We search 10 films that contain arsenic for an ionisation energy of 5.46 eV, within 0.02 eV, calculating one candidate at a time with HSEsol in VASP. The geometry comes from another method: we relax each crystal structure with PBE before computing anything else.

The table below collects the band gap of each candidate, as earlier calculations give it.

| candidate | crystal structure | film | band gap (eV) |
|---|---|---|---|
| Al2SbAs(100) | P-4m2 | 19.1 Å | 1.25 |
| Al2InAs3(010) | Imm2 | 12.4 Å | 1.50 |
| In2SbAs(11-20) | P3m1 | 9.1 Å | 1.37 |
| AlIn2As2P(11-20) | P3m1 | 8.4 Å | 1.86 |
| Al5As4P(11-20) | R3m | 8.0 Å | 1.84 |
| Al2AsP(11-20) | R3m | 11.9 Å | 1.75 |
| Ga4InAs5(100) | Imm2 | 6.2 Å | 0.92 |
| Al5AsP4(11-20) | R3m | 7.9 Å | 1.99 |
| Ge6As2N4O3(110) | – | 9 Å, As at the surface | 0.94 |
| Al5SbAs3P(010) | Imm2 | 8.2 Å | 1.43 |

Here the band gap helps us. For films that contain arsenic, earlier results show that a larger band gap mostly means a higher ionisation energy, so we pick candidates accordingly. We begin with Ge6As2N4O3(110) and get 5.96 eV. The result is above the target, so we go for a smaller band gap. With Ga4InAs5(100), at 0.92 eV, we get 5.47 eV. So Ga4InAs5(100) is our answer, with 5.47 eV. It takes two runs to get there.